Screening crystals of space group P4/mbm for a target mean nearest-neighbour distance

My aim is a crystal among 12 crystals of space group P4/mbm with a mean nearest-neighbour distance of 2.1986 Å, give or take 0.0300 Å. I run MACE-MPA-0 calculations in MACE 0.3.16 for one candidate after another. The candidates are listed below with their known values of mean atomic mass.

```json
[
  {"candidate": "Cs3PtF5", "mean atomic mass (u)": 76.53},
  {"candidate": "Sr2ZrHfO6", "mean atomic mass (u)": 54.09},
  {"candidate": "GaTlTeSe", "mean atomic mass (u)": 120.17},
  {"candidate": "Sr2HfTiO6", "mean atomic mass (u)": 49.76},
  {"candidate": "Zr2InAu2", "mean atomic mass (u)": 138.24},
  {"candidate": "La2InCu2", "mean atomic mass (u)": 103.95},
  {"candidate": "Cs3CuF5", "mean atomic mass (u)": 61.92},
  {"candidate": "Hf2In5", "mean atomic mass (u)": 133.01},
  {"candidate": "HfPbO3", "mean atomic mass (u)": 86.74},
  {"candidate": "Nb3B2", "mean atomic mass (u)": 60.07},
  {"candidate": "LiY2Si2", "mean atomic mass (u)": 48.18},
  {"candidate": "Sr2NbRuO6", "mean atomic mass (u)": 46.52}
]
```

To choose the next candidate, I relied on earlier results for crystals of space group P4/mbm: in these, a higher mean atomic mass mostly comes with a larger mean nearest-neighbour distance.

1. First I calculated Sr2NbRuO6, and the mean nearest-neighbour distance is 2.1092 Å.
2. The value is below the target. I therefore chose Sr2ZrHfO6, with its higher mean atomic mass of 54.09 u, and got 2.2029 Å.

This is the crystal I was looking for, so the search ends after two runs.